For InN (rock salt), the biaxial strain in the (001) plane is sought at which the maximum zone-centre phonon frequency without LO shift comes to 273.9 cm⁻¹ (within 4.0 cm⁻¹). Calculations with MACE-MPA-0 in MACE were used for this. The available settings are limited to -2.25, -1.5, -0.75 and 0 %.

At 0 %, a value of 212.2 cm⁻¹ is obtained. A result that is too low at the edge of the range leaves only one direction open. Accordingly, -1.5 % was chosen next, giving 273.4 cm⁻¹. With this, the tolerance is satisfied and the search was stopped.